Exercise: which of 14 crystals that contain tin has a transverse speed of sound of 1.5 km/s, within 0.1 km/s? The transverse speed of sound is calculated with PET-MAD-S 1.6 in UPET, one candidate at a time.

Each candidate comes with a known mean atomic mass, shown in the table.

```
candidate    structure  mean atomic mass (u)
Ca3SnSe4         Pm-3m                    69
SnSb         rock salt                   120
Mg4CuAu3Sn4      P-43m                   102
Sn3PbSe4         Pm-3m                   110
SnPb3Te2Se2        R3m                   144
SnPbB12         P4/mmm                    33
Ge3Sn3N8            R3                    49
SnPbF4          P4/mmm                    67
Si7Ge2Sn3C2         Cm                    52
Si2Ge3Sn3           Cm                    79
Sn4Se7S             P1                    88
Cd2SnPb2S5         R3m                    92
GeSn5Pb4          Imm2                   149
Sn2TeSe         P4/mmm                   111
```

Among crystals that contain tin, a higher mean atomic mass mostly goes with a lower transverse speed of sound. This is known from earlier results, and it guides our choice.

The search begins with Si7Ge2Sn3C2, which gives 3.4 km/s. Too high. We move to a higher mean atomic mass and choose SnPb3Te2Se2 (144 u). This gives 1.7 km/s. The value exceeds the target. Next is GeSn5Pb4, with a higher mean atomic mass, namely 149 u. The calculation gives 1.6 km/s. This crystal meets the target of 1.5 km/s. We stop after three runs.